The aim is to find which of 10 crystals that contain titanium has a maximum atomic spin moment of 2.533 μB, within 0.070 μB. The maximum atomic spin moment is calculated for one candidate at a time with PBE in GPAW 26.7.0.

The volume per atom of each candidate is known from earlier calculations and is listed below.

| candidate | structure | volume per atom (Å³) |
|---|---|---|
| TiRuO4 | Cmmm | 10.79 |
| Ti2VWO8 | C2/m | 10.91 |
| Hf2TiMoSi2 | P2_1/m | 17.00 |
| TiVCl2F6 | Fm-3m | 13.14 |
| TiCr2Ge6 | C222 | 14.87 |
| TiW | P4/mmm | 16.53 |
| MgTi2CoO6 | R3 | 10.48 |
| TiCoCu2 | Pmmm | 12.54 |
| TiF2 | fluorite | 11.57 |
| TiZnSn | P6_3/mmc | 18.18 |

The candidates are crystals that contain titanium. For such crystals that contain titanium, earlier results link a larger volume per atom with a smaller maximum atomic spin moment in most cases. The choice relies on this link.

TiZnSn is calculated first and gives 0.545 μB.

Below target. Next is TiRuO4, chosen for its smaller volume per atom (10.79 Å³), with the result 0.994 μB.

The result is too low, so the next candidate has a smaller volume per atom: MgTi2CoO6, at 10.48 Å³. It gives 2.486 μB.

The result matches the target of 2.533 μB within the tolerance, so this crystal is the one sought.